## Reaching a chosen band gap in GaInN2 (P-4m2) by adjusting the biaxial strain in the (110) plane

This work finds, by PBEsol calculations with SIESTA, the biaxial strain in the (110) plane for which the band gap of GaInN2 (P-4m2) equals 0.400 eV to within 0.002 eV. We considered exclusively the values -2, -1, 0, +1 and +2 %.

We start at 0 % and obtain 0.391 eV.

Below target after one run, the search continues at -2 %, with a result of 0.401 eV.

This lies within the tolerance of the target, so the search ends after two runs.